### Looking through aluminium-doped crystals that contain oxygen for a given substitution energy

Among 11 aluminium-doped crystals that contain oxygen, which one reaches a substitution energy of 2.4 eV, to within 0.2 eV? Candidates are calculated one by one with PBE in Quantum ESPRESSO.

For each candidate, the table below lists the change in volume per atom from earlier calculations.

| candidate | crystal structure | defect | change in volume (%) |
|---|---|---|---|
| Ir3WO8 | Immm | Al-doped, cell of 24 atoms | -1.679 |
| SiO2 | C2 | Al-doped, cell of 24 atoms | 3.862 |
| RhO2 | P4_2/mnm | Al-doped, cell of 24 atoms | -1.683 |
| Zn3Cd2O5 | R3m | Al-doped, cell of 30 atoms | -0.782 |
| Si2GeO6 | C2 | Al-doped, cell of 36 atoms | 2.160 |
| LaZnPO | P4/nmm | Al-doped, −2.4% biaxial strain in the (001) plane, cell of 32 atoms | -0.529 |
| Zn3CdO4 | R3m | Al-doped, cell of 32 atoms | -0.522 |
| CaTi2PbO6 | P4mm | Al-doped, cell of 40 atoms | 1.222 |
| Si3GeO8 | Cmmm | Al-doped, cell of 24 atoms | 1.825 |
| ZnCdO2 | P3m1 | Al-doped, cell of 32 atoms | -0.468 |
| MgSiO3 | Imm2 | Al-doped, cell of 30 atoms | 1.759 |

For aluminium-doped crystals that contain oxygen, those whose change in volume per atom is larger have mostly had a substitution energy that is higher as well, according to earlier results. That guides which candidate comes next. The calculation for Al-doped CaTi2PbO6, the first candidate, gives -1.2 eV. Too low, so I pick Al-doped SiO2, whose change in volume per atom is larger at 3.862 %. Its result is 2.4 eV. That matches the target of 2.4 eV, and the search stops after two runs.